The task here is to find the pressure at which Sr2ZrNbO6 (P4/mmm) has a density of 5.74 g/cm³, allowing 0.02 g/cm³ either way. The calculations use PBEsol in VASP 6.6.1. The settings at which I am able to carry out runs are 0, 5, 10 and 15 GPa.

At 0 GPa the calculation gives 5.58 g/cm³. My result is too low at this point. Since pressure raises the density, the next setting should be 5 GPa. It gives 5.73 g/cm³. That is close enough to the target of 5.74 g/cm³, and I stop after two runs.